### Crystals of space group P3m1 that contain sulfur screened for minimum direct gap

I used HSE06 in VASP to find which of 9 crystals of space group P3m1 that contain sulfur reaches a minimum direct gap of 1.532 eV. The tolerance was 0.070 eV, and each run covered one candidate. I took structures that had already been relaxed with r2SCAN.

This table lists the known mean atomic mass of every candidate.

\begin{tabular}{lr}
\hline
candidate & mean atomic mass (u) \\
\hline
Zn3SeS2 & 56.54 \\
Zn3CdSe2S2 & 66.33 \\
Cd3Hg3SeS5 & 98.19 \\
Cd5HgTe3S3 & 103.47 \\
Zn3Se2S & 64.36 \\
Zn2SeS & 60.45 \\
Cd3SeS2 & 80.05 \\
Mg2ZnCdS4 & 44.33 \\
Zn2CdSeS2 & 64.38 \\
\hline
\end{tabular}

Earlier results tell us something about crystals of space group P3m1 that contain sulfur. When the mean atomic mass is higher, the minimum direct gap is mostly smaller. I relied on that.

Zn2CdSeS2 came first. Its minimum direct gap is 2.302 eV.

The result is above the target. I moved to a crystal with a higher mean atomic mass, Cd3SeS2 with 80.05 u. It comes out at 1.705 eV.

The value is too high. Next came Cd3Hg3SeS5, with a higher mean atomic mass of 98.19 u. That gives 0.928 eV.

The short answer is that the search found nothing. In total it took three runs. Based on what we computed and on the search rule, the mean atomic mass we need lies between 80.05 u and 98.19 u. I went through the candidates we had not tried yet. None of them has a mean atomic mass in that range. The best we got was 1.705 eV, for Cd3SeS2.